**Search for a given effective hole mass among crystals of two elements**

Which of 9 crystals of two elements has an effective hole mass of 0.442 mₑ, within a tolerance of 0.020 mₑ? To answer this, the effective hole mass is computed for each candidate in turn with LDA in GPAW. The calculations rest on crystal structures obtained beforehand by relaxation with HSE06.

For each candidate the band gap is known from prior calculations, as set out below.

```
candidate           band gap (eV)
SiC (zinc blende)             1.3
MgTe (wurtzite)               2.2
BeSe (NiAs type)              0.3
ZnTe (wurtzite)               1.0
BeO (P4_2/mnm)                7.2
BeSe (zinc blende)            3.7
SiC (P6_3mc)                  2.2
Sn2Te5 (C2/m)                 0.5
AlN (rock salt)               4.5
```

In crystals of two elements, a larger band gap has usually been associated with a larger effective hole mass. This observation, limited to crystals of two elements, guides the order in which candidates are examined.

The first candidate is Sn2Te5, and its effective hole mass comes out at 0.185 mₑ. Since the value falls short of the target, the search turns to a crystal with a larger band gap, namely MgTe (2.2 eV). The result is 0.430 mₑ. The target is reached with MgTe, at 0.430 mₑ, after two runs in total.